To find the share of Se replaced by S at which BiSbTeSe2 (R3m) has a density of 6.388 g/cm³ within 0.030 g/cm³, runs at several settings are calculated with PBE+D3(BJ) in VASP 6.6.1. Calculations are available only at 0, 25, 50, 75 and 100 %.

A first run at 75 % yields 6.574 g/cm³. This is above the target. One run does not show which way to go, so a second run is made at 25 %. It gives 6.907 g/cm³. The last step went the wrong way, so the next run is at 100 %, on the other side. It gives 6.399 g/cm³. The target is reached within the tolerance, and the search finishes here.